How the share of Ti replaced by Sn sets the lattice parameter c of TiO2 (rutile)

For TiO2 (rutile), we look for the share of Ti replaced by Sn that brings the lattice parameter c to 3.09 Å, allowing a tolerance of 0.01 Å. Each run is a PET-MAD-S 1.6 calculation in UPET. Keep in mind that runs are possible at 0, 25, 50, 75 and 100 % and at no other settings.

A first run at 0 % gives a value of 2.95 Å. Since the first run sat at an extreme setting and gave too low a value, only one direction is left to search. The next run used 25 %. It gave 3.02 Å. A linear estimate from the last two runs points to about 50 %. The nearest setting we can use is 50 %, and it gives 3.09 Å. Since this falls within the tolerance, the search ends after three runs.